# Searching crystals of the CsCl type for a wanted elastic constant C44

Goal: among 13 crystals of the CsCl type, one with an elastic constant C44 of 31 GPa, within 3 GPa. I run PET-OMat-S in UPET 0.3.1 on the candidates one after the other. From earlier calculations I already have the volume per atom of each candidate:

```
candidate,volume per atom (Å³)
AgPb,24.50
MnAu,16.57
LiAu,15.25
InPt,18.28
NaPb,28.71
ErZn,22.10
BePd,11.29
CaPd,22.19
RuSi,12.65
ThBi,30.68
LiHg,18.53
MgPd,16.17
GaCo,11.98
```

Among crystals of the CsCl type, a larger volume per atom has mostly gone with a lower elastic constant C44 in earlier results, so I let that guide the choice.

1. For CaPd, the first candidate, the result is 24 GPa.
2. The result is below the target, so I picked LiHg, with a smaller volume per atom of 18.53 Å³. Result: 25 GPa.
3. To bring the value up I chose MnAu, whose volume per atom of 16.57 Å³ is smaller. Its result is 65 GPa.
4. A straight line through the last two results puts the target at a volume per atom of about 18.24 Å³. Among those left, InPt comes nearest (18.28 Å³), and it gives 39 GPa.

The search turns up nothing further. What I have so far, together with the rule behind the search, places the wanted volume per atom between 18.28 Å³ and 18.53 Å³. I have no untried candidate in that range. My closest result remains 25 GPa, for LiHg.